The task: find the strain along [11-20] under uniaxial stress at which ZnS (wurtzite) has a minimum direct gap of 2.385 eV, give or take 0.005 eV. Each trial is an LDA calculation run in SIESTA 5.4.2. Keep in mind that results can be obtained for -3, -2, -1 and 0 % only, so those are the settings we can check.

Run one is at 0 % and yields 2.446 eV. We began at one end of the range and got a value above the target. The search can only continue in one direction now. Trying −1 % gives 2.418 eV. A linear estimate from the last two runs puts the target at roughly −2.2 %. The nearest setting we can use is −2 %, which gives 2.383 eV. That is close enough to the target of 2.385 eV, and we can stop.